This search addresses the strain along [010] under uniaxial stress at which SiO2 (C222_1) attains a volume per atom of 16.02 Å³ (tolerance 0.03 Å³), using VASP at the PBEsol level. The accessible settings were limited to 0, +1.5, +3 and +4.5 %, and no intermediate values were considered.

An initial run at 0 % yields 15.41 Å³. The value obtained so far was too low. Since stretching a crystal usually gives it more volume, the search was moved to +1.5 %, where 15.63 Å³ was obtained. Linear estimation based on the last two runs gives a setting of about +4.2 %. The run at +4.5 %, the closest available, results in 16.03 Å³. The target of 16.02 Å³ is thus met within the tolerance, and no further runs were required.